Tuning the density of SrS (rock salt) by biaxial strain in the (110) plane

The density of SrS (rock salt) should reach 3.415 g/cm³ within 0.009 g/cm³. The biaxial strain in the (110) plane is varied to find the point. Method: PBE+D3, program: CP2K 2026.2. The choice is limited to 0, +1.2, +2.4 and +3.6 %. Runs at other settings are not possible.

Run 1, at 0 %: 3.596 g/cm³. Current value: too high. Since stretching a crystal usually lowers its density, the search moves toward +1.2 %. The run at +1.2 % gives 3.536 g/cm³. Drawing a straight line through the two latest runs points to about +3.6 %. So the next run is at +3.6 %, which gives 3.418 g/cm³. The value is within the tolerance. The target was 3.415 g/cm³. Runs made: three runs.

The runs described so far are collected in the table below, first to last.

| strain (%) | density (g/cm³) |
|---|---|
| 0 | 3.596 |
| 1.2 | 3.536 |
| 3.6 | 3.418 |